For Cs2LiInI6 (P4/mmm), the pressure was sought at which the mean nearest-neighbour distance equals 3.1330 Å to within 0.0030 Å, using SIESTA with PBE. Only the settings 0, 0.5, 1 and 2 GPa can be used for the runs.

The first run, at 2 GPa, gave 3.0849 Å. Because pressure usually brings the atoms closer together, a result that is too low indicates on which side the next setting lies. 1 GPa was therefore run, giving 3.1156 Å.

A straight line through the last two runs reaches the target at about 0.43 GPa. The nearest available setting, 0.5 GPa, gave 3.1332 Å. The target of 3.1330 Å is thereby met within the tolerance, and the search was stopped.

The runs are summarised below in chronological order.

| pressure (GPa) | mean nearest-neighbour distance (Å) |
|---|---|
| 2 | 3.0849 |
| 1 | 3.1156 |
| 0.5 | 3.1332 |